# CdSiAsP (Cc): band gap as controlled by share of Si replaced by Ge

The aim is to find the share of Si replaced by Ge at which CdSiAsP (Cc) has a band gap of 1.79 eV (tolerance 0.04 eV). Calculations were run with HSE06 in VASP 6.6.1. The available settings are limited to 0, 25, 50, 75 and 100 %.

Run 1 is at 100 % and gives 1.06 eV. An undershoot at the very first run, which used the outermost setting, leaves a single direction open. Moving one step in that direction, to 50 %, gives 1.58 eV. Drawing a straight line through the last two results puts the target near 30 %. At 25 %, the nearest setting available, the value is 1.77 eV. The value is accepted, being within the tolerance, and the search ends.